Which pressure brings the density of Ga2B2AsN3 (Pmm2) to 4.69 g/cm³, within 0.04 g/cm³, was established by successive rev-vdW-DF2 calculations with VASP. Calculations are available only at 0, 2, 4, 6 and 8 GPa, so the search is confined to these settings.

The first calculation, at 2 GPa, gives 4.34 g/cm³. It is known that pressure raises the density. As the result so far was too low, the search continued with 4 GPa, yielding 4.52 g/cm³.

A linear estimate based on the two most recent runs places the target near 5.9 GPa, so the next calculation is made at 6 GPa, the closest available setting. It yields 4.67 g/cm³. This meets the target: at 6 GPa the value is 4.67 g/cm³, reached after three runs.